# Screening crystals of space group Pm-3m for a given bulk modulus

Aim: among 11 crystals of space group Pm-3m, find one with a bulk modulus of 50 GPa (tolerance 5 GPa). Each candidate is calculated in turn with LDA, using SIESTA. Previously calculated mean nearest-neighbour distance per candidate:

```
candidate  mean nearest-neighbour distance (Å)
Te                                      3.1638
Cd4SO3                                  2.4098
Se                                      2.8148
Ba3SrF8                                 2.5283
Ca3SnO                                  2.5501
CaSn3Te4                                3.1381
BaMg3O4                                 2.3718
Bi                                      3.2123
Zn3CdO4                                 2.1755
Hf3TaC4                                 2.2620
Mg3CuO4                                 2.0831
```

Within crystals of space group Pm-3m, earlier results suggest that a larger mean nearest-neighbour distance mostly means a lower bulk modulus. Candidates picked with that in mind. Run 1: Mg3CuO4, with a bulk modulus of 181 GPa. The value is too high, so the next pick has a larger mean nearest-neighbour distance. Se, with 2.8148 Å, gives 81 GPa. Linear estimate from the last two results: target near a mean nearest-neighbour distance of 3.0416 Å. Closest remaining candidate is CaSn3Te4 (3.1381 Å). Result: 51 GPa. This is the crystal sought (target 50 GPa). Search stopped after three runs.